To find the biaxial strain in the (100) plane at which BaSrO4 (Cmmm) had a strain normal to the plane of 0.251 %, within 0.050 %, a series of r2SCAN calculations was run in the unnamed plane-wave code. The calculations were restricted to the settings -1, -0.5, +0.5 and +1 %, and no other values were accessible.

The first value obtained, at +1 %, was −0.524 %.

At this stage the result was too low. It is known that a crystal that is stretched in a plane usually gets thinner across it, so the search moved to +0.5 %. There the value was −0.263 %.

Drawing a straight line through the last two results placed the target near −0.48 %. The closest setting available was −0.5 %, and it gave 0.281 %.

The search was therefore finished, having reached 0.251 % within the tolerance.